The mean nearest-neighbour distance of InNi2Sb (P2_1) as a function of pressure, with a search for a target value

For InNi2Sb (P2_1), I want the pressure that puts the mean nearest-neighbour distance at 2.583 Å, within 0.004 Å. The runs use MACE-MPA-0 in MACE. I could only run the calculations at 0, 4, 8 and 16 GPa.

Starting at 0 GPa, I get 2.606 Å. The value so far is too high. Since pressure usually brings the atoms closer together, I moved to 4 GPa, which gave 2.583 Å. That is close enough to the target of 2.583 Å, and the search ends here.